# Electron affinity across single layers: looking for a match

Goal: among 14 single layers, one with an electron affinity of 2.05 eV, within 0.20 eV. I run HSE06 in VASP on the candidates one after the other. The crystal structures had been relaxed with PBEsol before these calculations. Listing the band gap of each candidate, taken from calculations done before:

| candidate | band gap (eV) |
|---|---|
| GaSBr | 2.4 |
| WMo2Te2S4 | 2.1 |
| MgHgCl4 | 4.2 |
| CsF | 5.7 |
| CrAlBr6 | 3.3 |
| CaMgCl4 | 7.2 |
| ZrTiSn2Se8 | 1.0 |
| AlBP2 | 2.3 |
| CaH2O2 | 5.1 |
| MnBiSbTe4 | 1.1 |
| ZrPtSn2S8 | 1.9 |
| BiSb3Se6 | 1.0 |
| Sc2SnTe4 | 1.0 |
| ZrSnN2Cl2 | 2.5 |

I go by a trend among single layers: a larger band gap usually comes with a smaller electron affinity.

I started with MgHgCl4 and got 4.27 eV. Too high. I moved to CaMgCl4, whose band gap is larger (7.2 eV), and got 1.93 eV. That matches 2.05 eV within tolerance, so I have my crystal.